At what biaxial strain in the (001) plane does the density of ZrHfO4 (Pmmn) reach 7.79 g/cm³, to within 0.02 g/cm³? Calculations with PBE in VASP answer the question. Only certain settings are open to the calculations here, namely 0, +0.8, +1.6 and +2.4 %.

At 0 %, the starting point, the result is 8.11 g/cm³. At this point the value is too high. It is well established that stretching a crystal usually lowers its density, so +1.6 % is the sensible next step. It gives 7.91 g/cm³. If the last two results are joined by a straight line, the target lies at about +2.56 %. The nearest setting available, +2.4 %, gives 7.80 g/cm³. Close enough to the target of 7.79 g/cm³, that result ends the search.